Calculations with PBE in VASP 6.6.1 serve to find the pressure that brings the lattice parameter a of MgO (rock salt) to 4.2179 Å, to within 0.0020 Å. Calculations are available only at 0, 1.5, 3 and 4.5 GPa, so the answer must be chosen from these settings.

The first run, at 1.5 GPa, gives 4.2311 Å.

It is known that pressure usually shortens the lattice parameters. The present value is too high, so the search moves to 3 GPa and obtains 4.2181 Å. The target of 4.2179 Å is thereby reached within the tolerance, after two runs in total.